The question here is at which strain along [010] under uniaxial stress the minimum direct gap of Al3InN4 (Cm) reaches 2.832 eV, to within 0.007 eV. We answer it with r2SCAN calculations in GPAW 26.7.0. Only a fixed set of settings is available for the runs, namely -1.5, -0.75, 0, +0.75 and +1.5 %.

At 0 %, the starting point, the calculation yields 2.773 eV. The value is too low so far. Since one result says nothing about the direction, we try a second setting, -1.5 %, and obtain 2.700 eV.

The last two runs define a straight line, and it meets the target at about +1.21 %. Since +1.5 % is the nearest setting we can use, we run there and find 2.834 eV. The result at +1.5 %, 2.834 eV, is within the tolerance, so we stop here.